A phonon-limited hole mobility at 300 K normal to the strained plane of 106.5 cm²/(V s), within 3.0 cm²/(V s), was sought for AlN (wurtzite) by varying the biaxial strain in the (0001) plane. All runs were performed with PBEsol in Quantum ESPRESSO 7.5. For the mobility, the bands were fitted to HSE06 in VASP, and the electron–phonon couplings come from a GGA in Quantum ESPRESSO. No settings other than -1, -0.5, 0, +0.5 and +1 % can be used in the calculations.

A first run was made at 0 % and gave 153.3 cm²/(V s). As the value was too high and the direction of change was not yet known, a second run was made at -0.5 %. It gave 138.7 cm²/(V s).

Continuing in the same direction, a run was made at -1 %, which yielded 105.5 cm²/(V s). With this, the target was reached to within the tolerance after three runs in total.

In the following table, each run is listed in the order of its execution.

```
strain (%)	phonon-limited hole mobility at 300 K normal to the strained plane (cm²/(V s))
0	153.3
-0.5	138.7
-1	105.5
```